# Locating a given formation energy among crystals of four elements

The question considered is which of 16 crystals of four elements reaches a formation energy of -1.56 eV/atom, with a tolerance of 0.10 eV/atom. The formation energy is computed candidate by candidate, with LDA in CP2K 2026.2.

The volume per atom of each candidate is known from earlier calculations and is listed below.

```
candidate,volume per atom (Å³)
GaBiTeSe2 (R3m),25.92
Si5GeSnC3 (Cm),13.90
CdSnTeSe (Pm),26.32
Si5Ge3PbC3 (Cm),15.96
Sc2GaInO6 (R3),11.15
ScAlIn2N4 (Pm),13.50
Rb2BiAsO6 (Fm-3m),13.55
RbAg2SbTe4 (I-42m),33.84
Na3InCo2O6 (C2/m),9.95
Al4GeSb2Te (I-42m),27.13
Ca6BiSbN2 (Fm-3m),21.89
Zn2Si2Te3S3 (C2/m),20.98
AlIn2AsP2 (I-4m2),23.94
Y2VAsO8 (I-4m2),12.69
Zr2CdHgS6 (R32),21.50
In2BrClO2 (Pmm2),19.69
```

In earlier results for crystals of four elements, the formation energy was mostly higher when the volume per atom was larger. This tendency is used to select among the candidates.

1. The search starts with Si5GeSnC3, which gives 0.24 eV/atom.
2. As the result exceeds the target, the next candidate should have a smaller volume per atom. Na3InCo2O6, with 9.95 Å³, yields -1.62 eV/atom.

With this result the target of -1.56 eV/atom is met within the tolerance, and this crystal is therefore the answer.